The question is which of 9 crystals that contain aluminium has a mean nearest-neighbour distance of 2.547 Å, within 0.040 Å. The mean nearest-neighbour distance is calculated with r2SCAN in VASP, one candidate at a time. The mean atomic mass of each candidate is already known and listed below.

```
candidate           mean atomic mass (u)
GaAlSb2 (C222)                      85.1
ZnAl2Se4 (spinel)                   62.2
AlGaIn2As4 (P-42m)                  78.3
Al8Pt7Ru (Pm-3m)                   105.2
InAlN2 (Cm)                         42.5
AlGaIn6Te8 (Amm2)                  112.9
Al3InN4 (Cm)                        31.5
AlInO3 (I4/mcm)                     38.0
Al7CuRu8 (I4/mmm)                   66.3
```

Within crystals that contain aluminium, those with a higher mean atomic mass have mostly shown a larger mean nearest-neighbour distance in earlier results, and the selection follows this rule. Calculation starts with Al3InN4, whose mean nearest-neighbour distance comes out at 1.920 Å. The value is too low, which points to a higher mean atomic mass. The next candidate, AlGaIn2As4 at 78.3 u, gives 2.514 Å. This crystal is the one sought, which ends the search after two runs.